Question: at what biaxial strain in the (001) plane does the density of WO3 (P2_1/c) reach 7.00 g/cm³, within 0.02 g/cm³? I answered this with PBE calculations in SIESTA 5.4.2. There are no runs outside -1.6, -0.8, 0, +0.8 and +1.6 %, so intermediate settings cannot be checked.

At +0.8 % the result is 6.91 g/cm³.

Current result: too low. Stretching a crystal usually lowers its density, so the correction points one way, and -0.8 % is the next run. It gives 7.08 g/cm³.

The last two runs, joined by a straight line, reach the target at roughly -0.05 %. At 0 %, the nearest possible setting, the result is 7.00 g/cm³.

That is within the tolerance of the target, so the search stops here after three runs.